Finding the biaxial strain in the (0001) plane that gives YBe2N2Cl (P-6m2) a chosen band gap

The task is to find the biaxial strain in the (0001) plane at which YBe2N2Cl (P-6m2) has a band gap of 3.101 eV, within 0.040 eV. The calculations are carried out with GLLB-SC in GPAW 26.7.0. Structural relaxation was done beforehand, with PBE. The runs are restricted to -1.6, -0.8, 0, +0.8 and +1.6 %, and no other settings can be used.

The first run, at 0 %, gives 2.677 eV. Since the value is too low and one run cannot indicate the direction, we try -1.6 % next. This gives 2.232 eV. A linear estimate from the last two runs puts the target at about +1.52 %. The nearest setting we can use is +1.6 %, giving 3.080 eV. This result is close enough to the target, so no further runs are needed.